**Biaxial strain in the plane normal to [001] and the pressure of ZnSe (zinc blende)**

Calculations with r2SCAN in the unnamed plane-wave code show at which biaxial strain in the plane normal to [001] the pressure of ZnSe (zinc blende) comes to -0.66 GPa, within 0.05 GPa. We can compute results at +0.5, +1, +1.5, +2.5 and +3 %, and at no other setting.

The search begins at +0.5 %, with a result of -0.27 GPa. A value that is too high calls for a change of setting. Since stretching a crystal lowers the pressure in it, the change went toward +1 %. This gave -0.53 GPa.

The value moved the right way but has not reached the target. We continue to +1.5 %. It yields -0.77 GPa. The search ends without a match. The settings +1 % and +1.5 % are neighbours, and the target of -0.66 GPa lies between their results. Neither result is within the tolerance. The closest is +1.5 %, with -0.77 GPa. A straight line between the two results reaches the target at about +1.27 %.